The question here is which biaxial strain in the (0001) plane gives La2O3 (P-3m1) a density of 6.84 g/cm³, to within 0.01 g/cm³. Calculations with PBEsol, run in VASP 6.6.1, are used to answer it. The possible settings for a run are limited to -3, -2, -1 and 0 %, so the answer has to be found among these values.

A first calculation at 0 % returns 6.79 g/cm³.

Because stretching a crystal usually lowers its density, a result that is too low tells us which side to search next. The protocol takes -2 % and obtains 6.89 g/cm³.

The last two runs, joined by a straight line, point to roughly -1.0 %. The closest setting that can be used is -1 %, and it yields 6.84 g/cm³.

The deviation from the target is now within the tolerance. The search therefore ends after three runs.